To find which of 10 crystals that contain titanium has a maximum instantaneous d-shell moment of 1.54 μB within 0.01 μB, I calculated the candidates one by one with PBEsol+DMFT in w2dynamics. The structures used here are those obtained from an earlier relaxation with r2SCAN. DMFT describes the paramagnet at 600 K. Earlier calculations provide the maximum lasting d-shell moment for each candidate, as listed in the following table.

| candidate | max. lasting moment of a d shell (μB) |
|---|---|
| Ti3PO2 (P-3m1) | 0.4 |
| Ti3N (P6_322) | 0.1 |
| TiWSiC (R3m) | 0.1 |
| TiAlAgTe4 (I-4) | 0.0 |
| ZrTi2N3 (I4/mmm) | 0.1 |
| TiSe (WC type) | 0.1 |
| Ti4O (Pm-3m) | 0.2 |
| TiTa (CsCl type) | 0.3 |
| TiV3Mo8 (P-4m2) | 0.9 |
| HfTi3N4 (Pmmm) | 0.1 |

To choose among the candidates, I relied on earlier results for crystals that contain titanium: in these, the maximum instantaneous d-shell moment is mostly larger where the maximum lasting d-shell moment is larger.

The first candidate is Ti3PO2, whose maximum instantaneous d-shell moment comes out as 1.60 μB. Since the result exceeds the target, the next candidate has a smaller maximum lasting d-shell moment. I took TiTa (0.3 μB) and obtained 1.64 μB. The result for TiTa moved away from the target, contrary to the rule of thumb, so the maximum lasting d-shell moment is clearly not the only factor. I continued the search from here. To bring the result down, I turned to Ti3N, which has a smaller maximum lasting d-shell moment of 0.1 μB. Its result is 1.60 μB. Because this is too high, I picked TiAlAgTe4 next, with a smaller maximum lasting d-shell moment (0.0 μB). The calculation yields 1.54 μB. The search therefore ends here, with this crystal as the one sought.